The aim is to find, among 12 crystals of space group C2, a crystal whose volume per atom is 14.15 Å³ within 0.40 Å³. Each candidate is calculated in turn with PBEsol in the unnamed code. The known mean atomic masses of the candidates are listed below.

| candidate | mean atomic mass (u) |
|---|---|
| Li2Al2SeS3 | 30.37 |
| AlGaP2Se8 | 65.87 |
| Ge3SnSe8 | 80.70 |
| Nb6Si2CO3 | 56.13 |
| ZrPtSi2Ge2 | 81.29 |
| Si5Ge6Pb | 65.28 |
| Si9Pb | 46.00 |
| KCuH2O2 | 22.78 |
| CsCuH2O2 | 38.41 |
| Ge3SnO8 | 38.72 |
| Ga2Cu2TeS3 | 61.29 |
| AgAuSn3 | 132.19 |

Within crystals of space group C2, mean atomic mass and volume per atom mostly rise together in earlier results, with a higher mean atomic mass giving a larger volume per atom. This guides which candidate comes next. The search starts with AgAuSn3, which gives 23.00 Å³. Too high, so the search moves to a lower mean atomic mass. Ge3SnSe8, at 80.70 u, gives 27.85 Å³. The result for Ge3SnSe8 moved away from the target, against the rule of thumb, so mean atomic mass is not all that counts. The search goes on. Since the value is too high, KCuH2O2 follows, with its lower mean atomic mass of 22.78 u. The result is 13.95 Å³. This crystal meets the target within the tolerance, which ends the search.